Search among sheets that contain gallium for a target band gap

Which of 12 sheets that contain gallium reaches a band gap of 1.647 eV? A deviation of up to 0.060 eV is accepted. The candidates are calculated one after the other, using PBEsol in GPAW.

The mean nearest-neighbour distance of each candidate is known from earlier calculations. The values are listed below.

<table>
<tr><th>candidate</th><th>mean nearest-neighbour distance (Å)</th></tr>
<tr><td>Al4Ga2Se5S</td><td>2.3990</td></tr>
<tr><td>Ga8TeSe5S2</td><td>2.4292</td></tr>
<tr><td>AlGa2In3Te2Se4</td><td>2.5429</td></tr>
<tr><td>AlGaTl2Te2Se2</td><td>2.5510</td></tr>
<tr><td>GaIn2Sb3Te3Se6</td><td>2.7744</td></tr>
<tr><td>Al5GaSe3S3</td><td>2.3531</td></tr>
<tr><td>GaIn2As3Te3Se6</td><td>2.6810</td></tr>
<tr><td>GaTlS2</td><td>2.4692</td></tr>
<tr><td>Ga3Se2S</td><td>2.4053</td></tr>
<tr><td>Ga8Te3SeS4</td><td>2.4225</td></tr>
<tr><td>GaIn2Bi3Te3Se6</td><td>2.8068</td></tr>
<tr><td>Al2GaIn3S6</td><td>2.4121</td></tr>
</table>

Among sheets that contain gallium, a larger mean nearest-neighbour distance mostly goes with a smaller band gap. Earlier results show this. The search uses it as a guide.

The first calculation is for Al2GaIn3S6. The result is 2.125 eV. Since the value is too high, AlGa2In3Te2Se4 follows. Its mean nearest-neighbour distance of 2.5429 Å is larger. The calculation gives 1.426 eV. A straight line through the last two results puts the target at a mean nearest-neighbour distance of about 2.5015 Å. Among those left, GaTlS2 comes nearest, at 2.4692 Å. It gives 1.240 eV. The result for GaTlS2 moved away from the target. This goes against the rule of thumb. The mean nearest-neighbour distance is not all that counts. Since the value is too low, Ga8Te3SeS4 follows. Its mean nearest-neighbour distance of 2.4225 Å is smaller. The calculation gives 1.672 eV. Its value meets the target of 1.647 eV within the tolerance. The search stops with this crystal.